### The strain along [010] under uniaxial stress at which In3BAs4 (Pm) reaches the wanted mean nearest-neighbour distance

The question was at which strain along [010] under uniaxial stress the mean nearest-neighbour distance of In3BAs4 (Pm) reaches 2.3984 Å, to within 0.0006 Å. I've tried to answer it with PET-OMat-S calculations in UPET 0.3.1. We can run at 0, +1.5, +3 and +4.5 %, but not at anything in between or beyond those.

The first run, at +1.5 %, gave 2.3942 Å. Because stretching a crystal usually moves its atoms apart, a value that is too low tells you which side of the range to search. I therefore went to +3 % and got 2.3982 Å. That falls within the tolerance, so no further runs were needed.